I want the minimum direct gap of KLaSn2O6 (P4/mmm) to come to 2.11 eV, within 0.01 eV, and I search for the strain along [100] under uniaxial stress that achieves this with PBEsol calculations in VASP. Runs are available at -2.4, -1.2, 0, +1.2 and +2.4 % and at no other setting.

I begin with +1.2 %, which yields 1.94 eV. The result falls short of the target, and a single run gives no direction. I therefore try +2.4 %, which yields 1.87 eV. By a straight line through the two most recent points, the target lies at about −1.7 %. At −1.2 %, the closest setting I can use, I get 2.07 eV. Drawing a straight line through the last two results, I expect the target near −1.9 %. I run the closest available setting, −2.4 %, and get 2.13 eV. The search ends without a match. The target of 2.11 eV lies between the results for −2.4 % and −1.2 %, which are neighbours, yet both miss the tolerance. I report −2.4 % as the closest, with 2.13 eV. Interpolating linearly between the two gives about −2.0 %.